In this exercise, the pressure is varied until the lattice parameter c of Sb2Te2S (Cm) lies within 0.05 Å of 9.71 Å. The lattice parameter c is calculated with r2SCAN+D3(BJ) in VASP. The settings that can be run are 0, 1.5, 3, 4.5 and 6 GPa, and nothing in between.

At 0 GPa, the first run gives 10.15 Å. So far the result is too high, and it is known that pressure usually shortens the lattice parameters. The search therefore continues with 3 GPa and obtains 9.46 Å. A straight line through the last two runs reaches the target at about 1.9 GPa. The nearest available setting is 1.5 GPa, which gives 9.72 Å. The target of 9.71 Å is now met within the tolerance, and the search is complete.

The table below lists every run described above, in the order in which they were made.

```
pressure (GPa),c (Å)
0,10.15
3,9.46
1.5,9.72
```